## Determination of the biaxial strain in the (100) plane required for a given density of NbFeSe4 (Cm)

For NbFeSe4 (Cm), the biaxial strain in the (100) plane is sought at which the density equals 6.59 g/cm³ within a tolerance of 0.01 g/cm³. The calculations use PBE+D3(BJ) in the unnamed plane-wave code. At settings other than -1, -0.5, 0, +0.5 and +1 %, no runs could be done.

At 0 %, the first calculation yields 6.56 g/cm³. The current result is too low, and stretching a crystal usually lowers its density. This fixes the side on which the next setting is chosen. At -1 % the calculation gives 6.64 g/cm³.

A straight line through the last two runs reaches the target at about -0.38 %. The nearest available setting is -0.5 %, which gives 6.60 g/cm³. The result therefore agrees with the target of 6.59 g/cm³ within the tolerance, and no further run is needed.